Target density of CrMoSi2 (P2_1): search over biaxial strain in the (100) plane

At which biaxial strain in the (100) plane does the density of CrMoSi2 (P2_1) reach 6.365 g/cm³, within 0.010 g/cm³? This is determined by calculations with PBEsol in VASP 6.6.1. No settings other than -1.6, -0.8, 0, +0.8 and +1.6 % were considered in the calculations.

The first run, at -1.6 %, gives 6.629 g/cm³. The next run used -0.8 %, which gave 6.561 g/cm³. This setting was chosen on the side indicated by physics, since stretching a crystal usually lowers its density and the preceding value was too high. The target is estimated at about +1.51 % by a straight line through the two latest runs. The nearest setting that can be used is +1.6 %, and it gives 6.358 g/cm³. The deviation from the target is within the tolerance. The search was therefore closed.